At which strain along [1-100] under uniaxial stress does the density of TaS2 (CdI2 type) reach 7.599 g/cm³, within 0.005 g/cm³? Calculations with LDA in SIESTA 5.4.2 answer this. Only the settings -1, -0.5, 0, +0.5 and +1 % are available for the runs, so the answer has to be one of these.

Starting at 0 %, we obtain 7.650 g/cm³. It is known that stretching a crystal usually lowers its density. Since the value so far is too high, this points the search toward +1 %, and that setting gives 7.601 g/cm³. Since this value lies within the tolerance, no further run is needed.